Of 12 crystals of space group Fm-3m, one with a density of 5.62 g/cm³, within 0.60 g/cm³, is sought. Each candidate is calculated in turn with PBE in VASP 6.6.1. The table gives the known mean atomic mass of each candidate.

```json
[
  {"candidate": "CsSi6P8", "mean atomic mass (u)": 36.6},
  {"candidate": "Ir", "mean atomic mass (u)": 192.2},
  {"candidate": "Zr2PdO6", "mean atomic mass (u)": 42.8},
  {"candidate": "ZnSb2S6", "mean atomic mass (u)": 55.7},
  {"candidate": "Na7Bi", "mean atomic mass (u)": 46.2},
  {"candidate": "Sr2AlPtC6N6", "mean atomic mass (u)": 34.6},
  {"candidate": "AgSi3", "mean atomic mass (u)": 48.0},
  {"candidate": "In7O", "mean atomic mass (u)": 102.5},
  {"candidate": "ZnS7", "mean atomic mass (u)": 36.2},
  {"candidate": "Sr3Hf", "mean atomic mass (u)": 110.3},
  {"candidate": "PtIr3", "mean atomic mass (u)": 192.9},
  {"candidate": "CsAs3", "mean atomic mass (u)": 89.4}
]
```

The choice is guided by earlier results for crystals of space group Fm-3m, in which those with a higher mean atomic mass mostly also have a higher density.

1. The first candidate is CsSi6P8. Its density: 2.76 g/cm³.
2. Too low, so a crystal with a higher mean atomic mass is next: AgSi3, with mean atomic mass 48.0 u. It gives 4.90 g/cm³.
3. The last two results, joined by a straight line, place the target near a mean atomic mass of 51.8 u. ZnSb2S6, with 55.7 u, comes nearest and gives 4.80 g/cm³.
4. Against the rule of thumb, ZnSb2S6 moved the result away from the target. Mean atomic mass alone does not decide, and the search goes on. Since the last result is too low, the next candidate has a higher mean atomic mass: CsAs3, at 89.4 u, giving 5.61 g/cm³.

5.61 g/cm³ for CsAs3 is within the tolerance. Search finished after four runs.